Among 14 crystals that contain boron, which one has a minimum direct gap of 1.499 eV, within 0.100 eV? To answer this, we calculate the minimum direct gap with LDA in CP2K 2026.2, one candidate after another. We begin with known results. Earlier calculations provide the formation energy of each candidate, as listed below.

\begin{tabular}{lrr}
\hline
candidate & structure & formation energy (eV/atom) \\
\hline
AlInB2N4 & P3m1 & -0.708 \\
MgTiB2O6 & R-3 & -2.956 \\
BP & P-6m2 & 0.010 \\
ScB2N3 & P6\_3/mcm & -1.251 \\
MgSnB2O6 & R-3 & -2.532 \\
B2PN & C2/m & -0.382 \\
AlGaB2N4 & P-42m & -1.135 \\
GaB3P2N2 & P-6m2 & 0.032 \\
Al2GaB3N6 & Amm2 & -0.551 \\
AlGaB2P4 & P-42m & -0.263 \\
B3AsO6 & C2 & -2.306 \\
Ga2B2PN3 & Pmm2 & -0.215 \\
AlGa2BP4 & R3m & -0.304 \\
Al2B4P3N3 & Amm2 & -0.407 \\
\hline
\end{tabular}

We draw on earlier results for crystals that contain boron. In these, a higher formation energy usually comes with a smaller minimum direct gap. The search is guided accordingly.

A first calculation, for Al2GaB3N6, gives a minimum direct gap of 2.090 eV. The result lies above the target. We therefore turn to a crystal with a higher formation energy: Ga2B2PN3, at -0.215 eV/atom. Its value is 1.434 eV. The search is complete after two runs. This is the crystal sought.